## Minimum direct gap of Al2Ga3AsP4 (Cm) as a function of strain along [001] under uniaxial stress, and where it meets the target

Using GLLB-SC in GPAW 26.7.0, I looked for the strain along [001] under uniaxial stress that brings the minimum direct gap of Al2Ga3AsP4 (Cm) to 2.73 eV, to within 0.01 eV. The relaxation of the structures was done separately, with PBEsol, before these calculations. I should say that runs are possible at 0, +1, +2 and +3 % and at nothing in between.

Starting at 0 %, the result was 2.83 eV. The first run was at one end of the available settings, and its result came out too high. That leaves only the settings on one side, so the next run used +2 %, which gives 2.73 eV. This result is close enough to 2.73 eV, so no further runs are needed. The search took two runs in total.